Adjusting biaxial strain in the (110) plane to reach a target mean nearest-neighbour distance in NiSi2 (fluorite)

A series of MACE-MPA-0 calculations in MACE was undertaken to establish the biaxial strain in the (110) plane at which the mean nearest-neighbour distance of NiSi2 (fluorite) lies within 0.001 Å of 2.369 Å. The available settings are limited to 0, +1, +2 and +3 %, and calculations at intermediate values are not possible.

The initial run was made at 0 % and produced 2.359 Å. The value obtained so far is too low. Since stretching a crystal usually moves its atoms apart, the next run was made at +2 %, which gives 2.365 Å. A straight line through the last two runs reaches the target at about +3.3 %. The nearest available setting is +3 %, which gave 2.369 Å. The tolerance is met, and the search is accordingly closed.